## Setting the volume per atom of In2PI (P-6m2) by means of the pressure

The question here is at which pressure the volume per atom of In2PI (P-6m2) reaches 35.7 Å³, within 0.4 Å³. I answered it with rev-vdW-DF2 calculations in VASP 6.6.1. Only a fixed set of settings could be run, namely 0, 1, 2 and 4 GPa.

A first run at 0 GPa resulted in 38.1 Å³. It is known that pressure lowers the volume per atom. Because the current value was too high, this pointed to 2 GPa as the next setting, and the run there gave 34.0 Å³. A straight line through the last two runs reaches the target at about 1.2 GPa. The nearest available setting is 1 GPa, and it gave 35.6 Å³. With this value inside the tolerance, I ended the search, having made three runs.